## Finding the biaxial strain in the (100) plane at which TiTaRu2 (P4/mmm) reaches a target volume per atom

For TiTaRu2 (P4/mmm), the biaxial strain in the (100) plane is sought at which the volume per atom comes to 15.27 Å³, with a tolerance of 0.04 Å³. Each run is a PBEsol calculation in VASP. Calculations are available only at -3, -1.5, 0, +1.5 and +3 %.

A first calculation at +1.5 % yields 15.00 Å³. So far the value is too low. It is known that stretching a crystal usually gives it more volume. The next run accordingly used +3 % and obtained 15.28 Å³. The value falls within the tolerance, which ends the search after two runs. By interpolation between the runs, the setting for exactly 15.27 Å³ is about +2.95 %.